Finding a crystal with a set effective electron mass among crystals of three elements

The aim is to find, among 12 crystals of three elements, a crystal with an effective electron mass of 0.204 mₑ, to within 0.050 mₑ. Each candidate is calculated in turn with HSE06+D3(BJ) in the unnamed plane-wave code. The table below lists the band gap of every candidate, taken from earlier calculations.

```
candidate        band gap (eV)
C4S3Cl4 (P-1)             3.04
Ga2Se3S2 (Cm)             1.58
Hf3SeS5 (R3)              1.45
SiGe3S8 (I-42m)           2.30
MgH6C2 (P2_1/c)           4.90
Sn3SeS5 (R3)              1.97
H9C14I (Pnma)             3.41
ZnSiSe3 (R-3)             1.52
Ga2SeS4 (C2/m)            2.26
Sn4TeS7 (Fmm2)            1.11
Si3GeS8 (I-42m)           2.36
SiGeS4 (I4_1/a)           2.28
```

Among crystals of three elements, a larger band gap has mostly gone with a larger effective electron mass in earlier results. This guides which candidate I try next. The search begins with Sn3SeS5, with an effective electron mass of 0.360 mₑ. That is too high, so I turn to a crystal with a smaller band gap: Ga2Se3S2, at 1.58 eV. It gives 0.224 mₑ. That puts it within the tolerance of the target, so this is the crystal sought, found after two runs.